Among 13 single layers that contain sulfur, a crystal with an electron affinity of 3.47 eV, within 0.10 eV, was sought. Candidates were calculated one after another with LAK in VASP. Before these calculations, all structures had been relaxed using PBEsol.

Before the search, the band gap of each candidate was known from earlier calculations. The values were these.

| candidate | band gap (eV) |
|---|---|
| HfSeS | 1.2 |
| PtSnTeSeS2 | 0.6 |
| Pb4SO3 | 1.8 |
| PbS | 1.6 |
| HfSnS4 | 1.0 |
| PtSnSe2S2 | 1.1 |
| Bi4Sb2Te4S5 | 1.0 |
| ZrSnS4 | 0.9 |
| HgBiSeS2 | 1.1 |
| ZrTiSn2S8 | 1.4 |
| In8Te2Se5S | 2.3 |
| SnPHS3 | 2.5 |
| HfSn3S8 | 1.7 |

For single layers that contain sulfur, earlier results showed that the electron affinity was mostly smaller where the band gap was larger. The search made use of this. The first candidate was Bi4Sb2Te4S5, with an electron affinity of 4.48 eV. A result that high called for a larger band gap. The next candidate, ZrTiSn2S8, with a band gap of 1.4 eV, gave 5.65 eV. The result for ZrTiSn2S8 moved away from the target, against the rule of thumb, so the band gap was not all that counted. The search went on. Since the value was above the target, the search moved to a larger band gap with SnPHS3, at 2.5 eV, which gave 3.49 eV. With this result, the crystal that had been sought was found after three runs.